**A target mean nearest-neighbour distance among crystals that contain sulfur**

A mean nearest-neighbour distance of 2.63 Å, within 0.01 Å, is wanted from one of 12 crystals that contain sulfur. Calculations with PET-OMat-S+D3(BJ) in UPET test the candidates one after another.

The table gives the known mean atomic mass of each candidate.

| candidate | structure | mean atomic mass (u) |
|---|---|---|
| Al8Se5S3 | P3m1 | 44.2 |
| Sn3Se5S | P3m1 | 87.0 |
| MoTeS | Cm | 85.2 |
| Zn2SeS | Pmn2_1 | 60.4 |
| GeSn4Se5S5 | P3m1 | 73.5 |
| ZnCd3Te2SeS | Pm | 96.1 |
| SnSeS | Pmn2_1 | 76.6 |
| YBi2SbS6 | Cm | 82.1 |
| HfSnSe2S2 | P3m1 | 86.5 |
| LaCuS2 | P2_1/c | 66.6 |
| SrIn2S4 | Cccm | 63.6 |
| Ti2Sn2SeS7 | P3m1 | 53.0 |

Earlier results on crystals that contain sulfur show mean atomic mass and mean nearest-neighbour distance rising together in most cases. So a higher mean atomic mass points to a larger mean nearest-neighbour distance.

Sn3Se5S is tried first. Its mean nearest-neighbour distance is 2.71 Å.

The value is too high. Next comes GeSn4Se5S5, whose mean atomic mass is lower, at 73.5 u. It gives 2.62 Å.

The target was 2.63 Å, and this crystal meets it. We stop after two runs.